## Screening crystals of space group Cm for a target band gap

Among 14 crystals of space group Cm, the one with a band gap of 2.2 eV, within 0.2 eV, was sought by calculating one candidate after another with TPSS in VASP 6.6.1. The geometries were taken from an earlier relaxation with PBEsol.

For every candidate, the table below gives the mean atomic mass, which was known beforehand.

| candidate | mean atomic mass (u) |
|---|---|
| GeSn5 | 111.03 |
| Ge4SnTe5 | 104.72 |
| AlInB2Sb4 | 81.31 |
| Al4GaInSb2As4 | 69.64 |
| LaSb3O8 | 52.68 |
| Mg2GeSnO6 | 33.59 |
| Al3Ga2BSb6 | 80.15 |
| Mg2Zn2SiGeO8 | 29.15 |
| Ga3InSbAs3 | 83.81 |
| GeSnTe2 | 111.63 |
| Sc2SiGeO7 | 27.51 |
| Y2HfGeO7 | 49.18 |
| Y3Sc2InN6 | 46.29 |
| AlGaB2N4 | 21.79 |

The choice of candidates was guided by a trend seen earlier for crystals of space group Cm: where the mean atomic mass is higher, the band gap is mostly smaller.

The first calculation, for Al3Ga2BSb6, gives a band gap of 0.8 eV. Being too low, the result leads to LaSb3O8, a candidate with a lower mean atomic mass of 52.68 u. Its calculation gives 1.6 eV. From a straight line through the last two results, the target should lie at a mean atomic mass of about 32.08 u. Among the remaining crystals, Mg2GeSnO6, at 33.59 u, is closest and gives 0.5 eV. Against the expected trend, the result for Mg2GeSnO6 lies further from the target, a sign that more than the mean atomic mass matters. The search proceeds. To raise the value, the search moves to a lower mean atomic mass and takes AlGaB2N4 (21.79 u), which gives 3.9 eV. The two most recent results, joined by a straight line, point to a mean atomic mass near 27.69 u, and Sc2SiGeO7, with 27.51 u the closest of those left, gives 4.7 eV. That Sc2SiGeO7 moves the result away from the target shows that the mean atomic mass is not the only factor at work, and the search carries on. Being too high, the result leads to Mg2Zn2SiGeO8, a candidate with a higher mean atomic mass of 29.15 u. Its calculation gives 2.3 eV. That matches 2.2 eV within the tolerance, so this crystal is the one being looked for.